The target is a minimum direct gap of 1.37 eV for TiSi4C5 (R3m), with a tolerance of 0.01 eV. The setting varied is the biaxial strain in the (11-20) plane. Each run uses PBE in VASP. Runs were possible only at the settings -2.4, -1.2, 0, +1.2 and +2.4 %.

We begin at 0 %. The result is 1.45 eV. The target is lower than this. A second point at -2.4 % is taken to find the direction. It returns 1.50 eV. By a linear estimate, the target lies at roughly +3.8 %. The run is made at +2.4 %, the nearest available setting. It returns 1.37 eV. This is close enough to the target value of 1.37 eV. The search therefore ends.